# Finding the biaxial strain in the (001) plane at which FeCo3 (Pmm2) reaches a target strain normal to the plane

To find the biaxial strain in the (001) plane that brings the strain normal to the plane of FeCo3 (Pmm2) to 0.692 % (tolerance 0.080 %), we ran a series of CHGNet 0.3.0 calculations in the chgnet package. Within this study, runs can be made at -1, -0.5, +0.5 and +1 % and at no other setting.

The first run, at −0.5 %, gives 0.355 %. At this stage the result was too low. It is known that a crystal that is stretched in a plane usually gets thinner across it, so −1 % was chosen next, giving 0.699 %.

The result agrees with the target of 0.692 % within the tolerance, so the search stopped here. A value of exactly 0.692 % corresponds, by interpolation, to roughly −0.990 %.